The strain along [11-20] under uniaxial stress at which ScAlMgO4 (R3m) reaches a target transverse strain

We ask at which strain along [11-20] under uniaxial stress the transverse strain of ScAlMgO4 (R3m) reaches 0.4 %, within 0.1 %. We answer this with PBE calculations in CP2K. Calculations are available only at -1.6, -0.8, +0.8 and +1.6 %.

We start at +0.8 %. This gives −0.2 %. The current result is too low. It is known that a crystal that is stretched in one direction usually shrinks across it. This points to −1.6 %, which yields 0.5 %. The target, 0.4 %, is thus met within the tolerance. In total the search took two runs.